A target maximum zone-centre phonon frequency without LO shift among crystals of space group R3m

We search 11 crystals of space group R3m for a maximum zone-centre phonon frequency without LO shift of 304.16 cm⁻¹, within 20.00 cm⁻¹, calculating one candidate after another with PET-MAD-S 1.6 in UPET. Here is the mean nearest-neighbour distance of each candidate, as found in earlier calculations.

| candidate | mean nearest-neighbour distance (Å) |
|---|---|
| LaCuSbCl | 2.46 |
| Al5Sb2As2P | 2.48 |
| AlInB2As4 | 2.22 |
| NaSbTeSe | 2.99 |
| NaAsBrN | 2.44 |
| YSc3GaN5 | 2.24 |
| Zn2TeSe | 2.51 |
| Ga3In2Sb5 | 2.70 |
| NaAsTeSe | 2.85 |
| NaBiTeSe | 3.04 |
| AlBSb2 | 2.39 |

We can use what is known for crystals of space group R3m. In earlier results, those with a larger mean nearest-neighbour distance mostly had a lower maximum zone-centre phonon frequency without LO shift, so that is how we pick.

We start with NaAsBrN: 446.64 cm⁻¹.

Too high. We move to a larger mean nearest-neighbour distance and take Ga3In2Sb5, with 2.70 Å, which gives 215.44 cm⁻¹.

A linear estimate through the last two points suggests a mean nearest-neighbour distance near 2.60 Å. Zn2TeSe, with 2.51 Å, is the nearest candidate left, and it gives 207.89 cm⁻¹.

Zn2TeSe broke the pattern and moved away from the target. Mean nearest-neighbour distance is only a guide, and we continue the search. Since that is too low, we choose LaCuSbCl, with a smaller mean nearest-neighbour distance of 2.46 Å, and obtain 301.72 cm⁻¹.

This is the crystal we were after, found after four runs.